### On finding a specified maximum zone-centre phonon frequency without LO shift among crystals that contain aluminium

Among 14 crystals that contain aluminium, we seek a crystal whose maximum zone-centre phonon frequency without LO shift equals 249.5 cm⁻¹ to within 30.0 cm⁻¹. Candidates are calculated one after the other with r2SCAN, using the unnamed code. From earlier calculations, the volume per atom of the candidates is as follows.

```
candidate     structure  volume per atom (Å³)
Hf2AlCu          P4/mmm                 17.48
Al5GaP3N3          P3m1                 14.96
Ca2TaAlO6         Fm-3m                 11.27
Al3In        Cu3Au type                 18.49
AlCuSeS             R3m                 20.21
YAlO3              Imma                 10.12
BaAl2       cubic Laves                 25.67
GaAlAs2            P3m1                 22.83
TaAl2Ni          I4/mmm                 14.43
Al3Ga2As5         I-4m2                 22.84
LiAlSe2           I-42d                 23.19
Al2GaB2As5         Imm2                 18.93
NbAlO4             C2/m                 11.76
Al2RhIr            P3m1                 14.43
```

The selection relies on a trend found earlier for crystals that contain aluminium: a larger volume per atom mostly accompanies a lower maximum zone-centre phonon frequency without LO shift. For LiAlSe2, the first candidate, the calculation gives 382.9 cm⁻¹. Being above the target, the result points to a crystal with a larger volume per atom. For BaAl2, with 25.67 Å³, the calculation gives 239.5 cm⁻¹. With this result the search among the crystals is complete, after two runs.